We searched for the biaxial strain in the (100) plane that gave NbAlO4 (C2/m) a volume per atom of 12.722 Å³, within 0.030 Å³. The calculations used PBE in VASP. Runs were possible only at 0, +1.5, +3 and +4.5 %.

The first run was at +3 %. It gave 12.467 Å³. The current value was too low. The next step followed from the fact that stretching a crystal usually gives it more volume. We chose +4.5 %. It gave 12.704 Å³. The result was close enough to the target of 12.722 Å³. The search ended after two runs.